At which pressure does the birefringence of HfZn2SnO6 (R3) reach -0.040, within 0.001? We answer this with PBEsol calculations in VASP. In this exercise, calculations are limited to 0, 4, 8 and 16 GPa.

The first run, at 0 GPa, gives -0.035. With 8 GPa, the next run gives -0.045. This is the only direction left, because the first run used the last setting at one end of the range and its value was too high.

A straight line through the last two runs reaches the target at about 4.0 GPa. The nearest available setting is 4 GPa, which gives -0.040. That meets the target of -0.040 within the tolerance, and the search ends.